Which biaxial strain in the (0001) plane gives Sn4SeS7 (R3m) a mean nearest-neighbour distance of 2.5896 Å, within 0.0008 Å? Runs with PBEsol in VASP 6.6.1 settle it. The available settings are 0, +1.2, +2.4 and +3.6 %, and no others can be run.

Starting at +3.6 % gives 2.5948 Å. So far the result is too high. Because stretching a crystal usually moves its atoms apart, the search moves to +1.2 %, which gives 2.5874 Å. The last two results, joined by a straight line, hit the target at about +1.9 %. A run at +2.4 %, the nearest setting, gives 2.5913 Å. The search ends without a match. The target of 2.5896 Å falls between the results for +1.2 % and +2.4 %, which are adjacent settings, and both miss the tolerance. +2.4 % comes closest at 2.5913 Å. Linear interpolation puts the target near +1.9 %.